**Finding the strain along [1-100] under uniaxial stress that gives ZnSe (P6_3mc) a chosen mean nearest-neighbour distance**

Goal: a mean nearest-neighbour distance of 2.4276 Å for ZnSe (P6_3mc), within 0.0007 Å, by choosing the strain along [1-100] under uniaxial stress. Method: PBEsol, run in Quantum ESPRESSO. Runs are available only at -1.5, 0, +1.5 and +3 %.

At 0 %, the first run yields 2.4370 Å. So far the value is too high. We know that stretching a crystal usually moves its atoms apart. The search therefore moves to -1.5 %. The result is 2.4275 Å. This falls within the tolerance. No further runs are needed.